The aim here is to find the pressure at which SnPb2Se3 (I4/mmm) has a volume per atom of 28.018 Å³, within 0.100 Å³. The calculations use PBE in GPAW 26.7.0. Keep in mind that results exist only at 0, 1, 2 and 4 GPa.

Starting at 0 GPa, we get 29.172 Å³. The value so far is too high. Since pressure lowers the volume per atom, the next setting to try is 1 GPa, which gives 28.566 Å³.

Going by a straight line through the last two runs, the target should be at about 1.9 GPa. Running at the nearest setting, 2 GPa, gives 28.038 Å³. That is within the tolerance, so the search stops here.